We look for a crystal with a transverse speed of sound of 2.892 km/s, allowing 0.040 km/s, among 11 crystals of space group R3m that contain ruthenium. One candidate at a time is calculated with PET-OMat-S in UPET 0.3.1. For each candidate, the volume per atom is already known from previous calculations:

```
candidate     volume per atom (Å³)
Co2Ni2RuSi10                13.446
CoIr2Ru2                    13.604
TiCoRu3Si10                 15.017
CoRu3Mo3                    14.257
Sc3HfRu8                    16.379
Ti2Al3PtRu4                 14.113
Ni2PdRu2Si10                14.679
Ni2PtRu2Si10                14.721
Co3NiRu                     11.623
Nb3V3Ru2                    15.297
V2NiRuSi2                   14.613
```

Within crystals of space group R3m that contain ruthenium, the transverse speed of sound has mostly been lower where the volume per atom is larger, according to earlier results. This rule, limited to crystals of space group R3m that contain ruthenium, steers the choice of candidates. The first candidate is Sc3HfRu8, with a transverse speed of sound of 2.292 km/s. Because this is too low, we try Ni2PdRu2Si10, which has a smaller volume per atom (14.679 Å³), and obtain 2.186 km/s. With Ni2PdRu2Si10 the value moved away from the target. The volume per atom is a useful guide but not a complete one, so we continue. Since the result lies below the target, we turn to a crystal with a smaller volume per atom. This is Co2Ni2RuSi10, at 13.446 Å³, and it gives 3.003 km/s. Joining the last two results by a straight line, the target falls at a volume per atom of roughly 13.614 Å³. Among those left, CoIr2Ru2 with 13.604 Å³ is nearest, and its result is 3.352 km/s. Contrary to the rule of thumb, CoIr2Ru2 takes the value further from the target. Clearly the volume per atom is not the only factor, and we go on. Since the result lies above the target, we turn to a crystal with a larger volume per atom. This is CoRu3Mo3, at 14.257 Å³, and it gives 2.917 km/s. This crystal meets the target of 2.892 km/s, and the search stops after five runs.